For B3As2P (Imm2), the question was which biaxial strain in the (100) plane would bring the band gap to 1.35 eV, within 0.01 eV. Runs with GFN1-xTB in tblite were made to settle it. Runs could be carried out only at 0, +0.8, +1.6 and +2.4 %, so the search was restricted to these settings.

A first run was made at 0 %. It gave 1.49 eV. With the first run at the end of the available range and its result too high, every remaining candidate lay on one side. We took +1.6 % next and obtained 1.40 eV. A straight line through the last two runs reached the target at about +2.49 %. The nearest available setting was +2.4 %, which gave 1.36 eV. The result was close enough to 1.35 eV, within the tolerance, and the search stopped here.

The runs, in the order in which they were made, were as follows.

| strain (%) | band gap (eV) |
|---|---|
| 0 | 1.49 |
| 1.6 | 1.40 |
| 2.4 | 1.36 |